To find the pressure at which MgCu2SiO4 (P-3m1) has a mean nearest-neighbour distance of 1.8421 Å (within 0.0009 Å), I did a series of MACE-MPA-0 runs with MACE. I should mention that I'm limited to 0, 2, 4 and 6 GPa, and runs at any other setting aren't possible.

Starting at 0 GPa, I obtained 1.8607 Å. So far the value had come out too high. As pressure usually brings the atoms closer together, the sensible next step was 2 GPa, and that run gave 1.8540 Å. Fitting a straight line to the last two runs points to about 5.6 GPa. The run at 6 GPa, as close to that as the settings allow, gave 1.8418 Å. That falls within the tolerance, so no further runs were needed.